Among 12 crystals of space group I4mm, the workflow seeks one with a maximum zone-centre phonon frequency without LO shift within 20 cm⁻¹ of 730 cm⁻¹, calculating the maximum zone-centre phonon frequency without LO shift with PET-OMat-S in UPET 0.3.1 for one candidate at a time.

The mean atomic mass is available for all candidates beforehand:

```
candidate   mean atomic mass (u)
IrWO5                       65.2
NdIrGe3                    110.9
Hf4Mo3C3N4                  78.1
Cu2Au2BiSb                 142.0
SrCeAlO4                    45.5
Ca3VSbO7                    33.7
EuGaNi2Si                   73.4
VWSi                        87.6
SrAg2BiP                   108.7
BaCuSn3                    111.4
ZrHfTiN3                    59.9
WSnSe5                      99.6
```

Earlier results for crystals of space group I4mm indicate that those with a higher mean atomic mass mostly have a lower maximum zone-centre phonon frequency without LO shift, and the search uses this.

The first candidate is WSnSe5, with a maximum zone-centre phonon frequency without LO shift of 313 cm⁻¹. Next, with a lower mean atomic mass: SrCeAlO4 (45.5 u), giving 656 cm⁻¹. Linear estimate: mean atomic mass of about 33.8 u. Nearest remaining candidate: Ca3VSbO7 (33.7 u), giving 739 cm⁻¹. This crystal is the match, found after three runs.